**Finding the biaxial strain in the (001) plane at which Hf3TiC4 (Pmmm) reaches a target volume per atom**

For Hf3TiC4 (Pmmm), the biaxial strain in the (001) plane is sought at which the volume per atom equals 11.356 Å³ to within 0.030 Å³. The runs use PBEsol in VASP 6.6.1. Calculations can be done at -2, -1, 0, +1 and +2 % and at no other setting.

The first value, obtained at 0 %, is 11.686 Å³. It is known that stretching a crystal usually gives it more volume. With the current value too high, the search continues at -1 %, which yields 11.515 Å³. A straight line through the last two runs reaches the target at about -1.9 %. The nearest setting available is -2 %, which gives 11.348 Å³. This is within the tolerance, and the search ends.